At what biaxial strain in the (0001) plane does the minimum direct gap of GaAlN2 (P3m1) come to 4.236 eV, within 0.020 eV? Calculations with G0W0@PBE in VASP answer this. The atomic positions and cell shapes were relaxed in advance, using PBEsol. The available settings are limited to 0, +1, +2 and +3 %.

We start at 0 % and get 4.306 eV.

The first run already used a setting at one end of the range, and its result came out too high. That leaves only the settings on one side, so the next run uses +2 %, which gives 4.022 eV.

At 0 % we are on one side of the target and at +2 % on the other. A run at +1 %, between the two, gives 4.223 eV.

The result is close enough to the target, so we are done after three runs.

To hit 4.236 eV exactly, interpolation between the runs suggests a setting of about +0.84 %.

Here is a summary of all the runs above, kept in the order in which they were carried out.

```
strain (%),minimum direct gap (eV)
0,4.306
2,4.022
1,4.223
```